Which of 10 crystals that contain aluminium has a formation energy of -1.02 eV/atom, within 0.03 eV/atom? We calculate the formation energy one candidate at a time with r2SCAN in VASP.

Earlier calculations give the volume per atom of each candidate, listed below.

| candidate | structure | volume per atom (Å³) |
|---|---|---|
| AlGaAg2O4 | P-3m1 | 11.513 |
| Al5Sb2As2P | R3m | 24.912 |
| AlB4N5 | R3m | 6.771 |
| Ba3Al3SiGe2 | R32 | 28.205 |
| Na3Al2AgB2S8 | C2 | 19.147 |
| Hf3TiAl2C2 | P3m1 | 15.866 |
| AlGaIn4P6 | Cm | 23.815 |
| AlInAsP | R3m | 24.259 |
| AlInCu2Te4 | I-4 | 28.828 |
| Al4CuPt | Cmmm | 16.722 |

Since earlier results for crystals that contain aluminium mostly pair a larger volume per atom with a higher formation energy, we choose candidates accordingly. AlGaAg2O4 comes first, and its formation energy is -1.83 eV/atom. Since the value falls short, we try AlInAsP, whose volume per atom is larger at 24.259 Å³. It gives -0.50 eV/atom. By a linear estimate the target lies at a volume per atom of about 19.276 Å³. Na3Al2AgB2S8 (19.147 Å³) is the nearest candidate left and gives -1.00 eV/atom. The search ends here, since this crystal is the one that matches -1.02 eV/atom.